# LaPd3 (Cu3Au type): the biaxial strain in the (001) plane at which a target maximum zone-centre phonon frequency without LO shift is reached

It is to be determined at which biaxial strain in the (001) plane a maximum zone-centre phonon frequency without LO shift of 161 cm⁻¹ ± 1 cm⁻¹ is obtained for LaPd3 (Cu3Au type). PET-MAD-S 1.6 calculations are run in UPET for this. Only the settings -3, -2, -1 and 0 % can be used for the runs.

A first run at 0 % gives 149 cm⁻¹. Too low a value was returned by the first run, made at an extreme setting. This left settings on a single side, of which -1 % was taken next. It gave 155 cm⁻¹. Linear estimation from the last two runs points to about -2.0 %, so -2 % is used as the nearest setting. This yields 161 cm⁻¹. Since the tolerance is satisfied, the search stops at this point, after three runs.